For SrTi2PbO6 (I-42m), we look for the biaxial strain in the (001) plane that brings the minimum direct gap to 1.777 eV, to within 0.010 eV, using PBEsol calculations in Quantum ESPRESSO. Runs can be done only at 0, +1.5, +3 and +4.5 %, and at no other settings.

We start at 0 %, which gives 2.006 eV.

Run one used an extreme setting, and its value was too high. That leaves settings on one side only, and +3 % comes next, giving 1.818 eV.

Since the last step helped but fell short, we continue to +4.5 %. The result is 1.774 eV.

This result is within tolerance, and the search is done.